**Picking one of the films with (11-20) faces by its ionisation energy**

We want to find, among 14 films with (11-20) faces, one whose ionisation energy is 6.3 eV to within 0.1 eV. Each candidate is calculated in turn with RPBE in VASP. The crystal structures used here had been relaxed beforehand with PBE. From previous calculations we already know the band gap of each candidate. These values are listed here.

```
candidate         crystal structure                   film  band gap (eV)
AlInCdO4(11-20)                 R3m                  8.4 Å           1.21
PbAs2O6(11-20)                P-31m                  7.5 Å           2.93
GaInSbAs(11-20)                 R3m                  6.6 Å           0.25
SiGe2Pb(11-20)                  R3m                  4.2 Å           0.43
Ga2SbAs(11-20)                  R3m                  8.5 Å           0.82
Ga2InAs2P(11-20)               P3m1                 10.3 Å           1.02
GeSn2C(11-20)                   R3m                  7.9 Å           0.21
InBP2(11-20)                    R3m                  3.7 Å           1.22
Ge3Sn(11-20)                    R3m        6.4 Å, H-capped           1.00
AlInAsP(11-20)                 P3m1                 10.3 Å           1.30
AlGa2N3(11-20)                 P3m1                  4.8 Å           1.31
YScIn2N4(11-20)                   –  7 Å, Y at the surface           1.19
Cd2TeSe(11-20)                 P3m1                  9.1 Å           1.55
SrCaBr4(11-20)                 R-3m                 10.4 Å           3.87
```

The choice is guided by a pattern seen in earlier results for films with (11-20) faces: a larger band gap mostly comes with a higher ionisation energy.

The first candidate is SiGe2Pb(11-20), and its ionisation energy comes out as 4.6 eV. Below target. A candidate with a larger band gap is taken: PbAs2O6(11-20), band gap = 2.93 eV, giving 7.2 eV. Because the result is too high, we choose Cd2TeSe(11-20) next, whose band gap of 1.55 eV is smaller. Its value is 5.5 eV. The search ends here without a match. Going by the results so far and the rule that guided the search, the crystal we are after should have a band gap between 1.55 eV and 2.93 eV, but none of the candidates we have not yet tried falls in that range. The closest result came from Cd2TeSe(11-20), at 5.5 eV.